The question addressed is at which pressure the band gap of WSnO5 (Pmm2) reaches 0.346 eV, within 0.010 eV. This is answered by LAK calculations in VASP 6.6.1. Before the values were calculated, the structures were relaxed with r2SCAN. The runs are limited to 0, 4, 8 and 12 GPa, and no other settings can be calculated.

A first run was made at 0 GPa, giving 0.570 eV. As the value from the first run, made at the edge of the available settings, was too high, only settings on one side are left to be considered. The run with 8 GPa gives 0.410 eV. According to a straight line through the last two points, the target lies at about 11.2 GPa. A run at the nearest setting, 12 GPa, yielded 0.346 eV. As the target is reached within the tolerance, the search is stopped. Three runs were made in all.